For 13 crystals that contain silicon, the volume per atom is computed candidate by candidate with rSCAN in VASP 6.6.1 until one reaches 33.0 Å³ within 0.8 Å³. Prior values of mean atomic mass for every candidate are given in the table below.

| candidate | mean atomic mass (u) |
|---|---|
| Ti4PdPt3SiSn3 (R3m) | 105.61 |
| LaFe3Si2 (P6/mmm) | 60.44 |
| SiSnC2 (P-4m2) | 42.70 |
| SiSn2Pb (R3m) | 118.18 |
| Pd2Si (P6_3/mmc) | 80.31 |
| SnSiO4 (P2_1) | 35.13 |
| SiO2 (rutile) | 20.03 |
| MgSiO3 (Cmcm) | 20.08 |
| SiSn (zinc blende) | 73.40 |
| Ti2SiGe (Cmmm) | 49.11 |
| Si2GeSnO8 (Pmmm) | 31.29 |
| ZrTi2VSi8 (Pmm2) | 38.55 |
| SiGeO4 (P2_1) | 27.45 |

The selection is guided by earlier results for crystals that contain silicon: in these, mean atomic mass and volume per atom mostly increase together.

For SiO2, the first candidate, the calculated volume per atom is 7.8 Å³. The result is too low. Next is a crystal with a higher mean atomic mass: SiSn2Pb, with 118.18 u. It gives 33.0 Å³. The crystal therefore matches the target of 33.0 Å³ within tolerance, after two runs.